The task is to tune the strain along [010] under uniaxial stress for Y3TaO7 (C222_1) until its effective hole mass is 1.88 mₑ, give or take 0.01 mₑ. Each run is a PBEsol calculation in GPAW. Only -2, -1, 0, +1 and +2 % can be used as settings.

We start at 0 %. The result is 1.84 mₑ. The value is too low. We do not yet know the direction, so we try +1 %. This gives 1.81 mₑ.

The linear estimate from the last two runs is about -1.3 %. We take -1 %, the closest available setting. The result is 1.88 mₑ. This meets the target of 1.88 mₑ. The search took three runs.